# Target density: a search through crystals of space group Pmn2_1 that contain silicon

Which of 9 crystals of space group Pmn2_1 that contain silicon reaches a density of 9.247 g/cm³? A deviation of up to 0.200 g/cm³ is accepted. The candidates are calculated one after the other, using optB88-vdW in SIESTA.

The mean atomic mass is available for all candidates. The table shows it.

\begin{tabular}{lr}
\hline
candidate & mean atomic mass (u) \\
\hline
NiPtSi2 & 77.5 \\
TiNiSiGe & 51.8 \\
NiIrSi2 & 76.8 \\
CoNiSi2 & 43.4 \\
NiPdSi2 & 55.3 \\
ScVSi2 & 38.0 \\
ScNbSi2 & 48.5 \\
Cu2HgSiO4 & 52.5 \\
Ni2SiGe & 54.5 \\
\hline
\end{tabular}

The choice of candidates relies on earlier results for crystals of space group Pmn2_1 that contain silicon. There, the density mostly rises with the mean atomic mass. Those with a higher mean atomic mass mostly have a higher density.

Run 1: Cu2HgSiO4. Result: 7.085 g/cm³. The result falls short. The search moves to a higher mean atomic mass. The candidate is NiIrSi2, at 76.8 u. The result is 9.234 g/cm³. The condition is fulfilled by this crystal. No further candidates are examined.